## Searching elemental crystals for a target product of resistivity and mean free path

There are 10 elemental crystals to choose from. We want a product of resistivity and mean free path of 6.248 ×10⁻¹⁶ Ω m², with a tolerance of 0.400 ×10⁻¹⁶ Ω m². VASP computes one candidate at a time with PW91.

From earlier calculations we have the following volumes per atom.

```
candidate,structure,volume per atom (Å³)
Hf,hcp,22.409
Nb,bcc,18.140
Mo,bcc,15.851
Al,I4_1/amd,19.276
V,bcc,13.414
Ca,fcc,41.770
Au,fcc,18.067
Pd,fcc,15.353
Zr,hcp,23.342
Si,I4_1/amd,15.459
```

We limit the rule to elemental crystals. For these, earlier results show that a larger volume per atom mostly means a larger product of resistivity and mean free path. The next candidate is chosen accordingly.

Hf is calculated first. Its product of resistivity and mean free path is 13.845 ×10⁻¹⁶ Ω m². Too high. The next candidate needs a smaller volume per atom. We take V, at 13.414 Å³. The result is 3.451 ×10⁻¹⁶ Ω m². Draw a straight line through the last two points. It meets the target near a volume per atom of 15.835 Å³. Mo is closest, at 15.851 Å³, and yields 6.032 ×10⁻¹⁶ Ω m². The result meets 6.248 ×10⁻¹⁶ Ω m². So this crystal is the answer.